# Solving for the biaxial strain in the (001) plane at which PtW3 (Pm-3n) reaches a target mean nearest-neighbour distance

The biaxial strain in the (001) plane is varied for PtW3 (Pm-3n). The aim is a mean nearest-neighbour distance of 2.5488 Å, with a tolerance of 0.0010 Å. UPET computes each run with PET-OMAD-S. The available settings are -1, 0, +1 and +2 %. No others can be used.

At 0 %, the first run yields 2.5667 Å. The value so far is too high. We know that stretching a crystal usually moves its atoms apart. The next setting is therefore −1 %. It gives 2.5483 Å.

This is within the tolerance. The search ends. An interpolation between the runs puts exactly 2.5488 Å at about −0.97 %.